## A crystal with the wanted band gap among crystals that contain tellurium

This report tracks a search among 11 crystals that contain tellurium for a band gap of 0.4 eV within 0.1 eV, using rev-vdW-DF2 in Quantum ESPRESSO, one candidate per run. Structures come from an earlier relaxation with PBEsol.

The mean atomic mass is available for all candidates:

| candidate | structure | mean atomic mass (u) |
|---|---|---|
| Hg3Te2Se | Imm2 | 156 |
| Mg3Te2Se | Imm2 | 68 |
| Cd3Te2Se | Imm2 | 112 |
| Pb5Te2SeS2 | R3m | 143 |
| TaTe4 | P4/mcc | 138 |
| Pb5Te2Se2S | Imm2 | 148 |
| Mg3Ag2Te4 | P-43m | 89 |
| Ge5Te2Se2S | Imm2 | 81 |
| BaTeSe | Fmmm | 115 |
| ZnTe | wurtzite | 96 |
| Zn3Te2Se | Imm2 | 88 |

The choice is guided by earlier results for crystals that contain tellurium: there, a higher mean atomic mass mostly means a smaller band gap. The first candidate is Mg3Te2Se, with a band gap of 2.1 eV. This is too high, so next is a crystal with a higher mean atomic mass: Pb5Te2Se2S, with 148 u. It gives 0.2 eV. Linear estimate from the last two results: mean atomic mass about 140 u. Nearest remaining: TaTe4, with 138 u, giving 0.0 eV. Contrary to the rule of thumb, TaTe4 moved the result away from the target. Mean atomic mass alone does not decide it, and we go on. Since the value is too low, we pick BaTeSe, whose mean atomic mass is lower at 115 u. The result is 0.4 eV. This crystal is therefore the one looked for. Search complete after four runs.